For TiSnSeS3 (single layer), the goal is a work function of 6.177 eV, with a tolerance of 0.006 eV. The setting to vary is the biaxial strain in its plane, and each run is an LDA calculation in VASP. The available runs cover 0, +1, +2 and +3 % and nothing in between.

The search opens at 0 %, where the result is 6.137 eV. With the first run at an extreme setting already falling short, the search can move in one direction only. It continues with +2 % and obtains 6.215 eV. A straight line through the last two runs reaches the target at about +1.0 %. The nearest available setting is +1 %, which gives 6.180 eV. This lies close enough to the target to end the search.